# Candidates among crystals of space group I-4m2 for a specified band gap

Using MS2 in GPAW, I calculate the band gap of one candidate at a time, looking among 12 crystals of space group I-4m2 for a value of 1.75 eV within 0.08 eV.

The table below lists the mean nearest-neighbour distance of every candidate, taken from earlier calculations.

| candidate | mean nearest-neighbour distance (Å) |
|---|---|
| GaB2P3 | 2.0603 |
| AlGa2P3 | 2.3723 |
| ZnCd2Se3 | 2.5539 |
| Al3SbAs2 | 2.5095 |
| Al2GaP3 | 2.3697 |
| Cd2PbSe3 | 2.7037 |
| In2AgAsSe2 | 2.6262 |
| Al3As2P | 2.4213 |
| In3SbAs2 | 2.6785 |
| Ga3SbAs2 | 2.5065 |
| ZrHfSe4 | 2.6415 |
| AlIn2P3 | 2.4653 |

For crystals of space group I-4m2, earlier results show mean nearest-neighbour distance and band gap mostly moving in opposite directions: a larger mean nearest-neighbour distance usually means a smaller band gap. I pick candidates accordingly. The first candidate is ZnCd2Se3, and its band gap comes out as 1.06 eV. The result is below the target. Next is AlGa2P3, whose mean nearest-neighbour distance is smaller at 2.3723 Å. It gives 1.96 eV. Drawing a straight line through the last two points, I expect the target at a mean nearest-neighbour distance of roughly 2.4147 Å. I pick Al3As2P (2.4213 Å) and get 1.81 eV. It matches the target of 1.75 eV, and I stop after three runs.